## Locating the strain along [001] under uniaxial stress at which Fe2CoNi5 (Pmmm) reaches a target volume per atom

The question is which strain along [001] under uniaxial stress brings the volume per atom of Fe2CoNi5 (Pmmm) to 11.289 Å³, within 0.006 Å³. Calculations with MEAM in LAMMPS answer it. The available settings are limited to -2.4, -1.2, 0 and +1.2 %.

First run, at 0 %: 11.246 Å³.

The result so far is too low, and stretching a crystal usually gives it more volume. This points to +1.2 %, which gives 11.291 Å³. This meets the target of 11.289 Å³ within tolerance, so no further runs are needed.